SiGe5C2 (R3m): the biaxial strain in the (0001) plane for a given in-plane stress

The task is to find the biaxial strain in the (0001) plane at which SiGe5C2 (R3m) has an in-plane stress of -2.0 GPa, within 0.4 GPa. The calculations use PET-MAD-S 1.6 in UPET. The available settings are limited to -2, -1, +1 and +2 %.

At +2 %, the first calculation gives 3.8 GPa.

So far the value is too high. It is known that more stretching needs more tensile stress. This points to -1 % as the next setting. The result is -2.1 GPa.

This is within the tolerance of the target. The search ends with two runs in total.